We want the pressure at which WMoTe2S2 (P-6m2) has a mean nearest-neighbour distance of 2.5479 Å, within 0.0010 Å. The calculations for this are done with r2SCAN+rVV10 in VASP 6.6.1. We can only run the calculations at the following settings: 0, 2, 4 and 6 GPa. Values in between are not available.

We start at 0 GPa and get 2.5705 Å. The value so far is too high. Since pressure usually brings the atoms closer together, the next run uses 4 GPa, and it gives 2.5551 Å.

If we draw a straight line through the last two results, it hits the target at about 5.9 GPa. We run the nearest available setting, 6 GPa, and get 2.5483 Å. This falls within the tolerance, so the search is finished.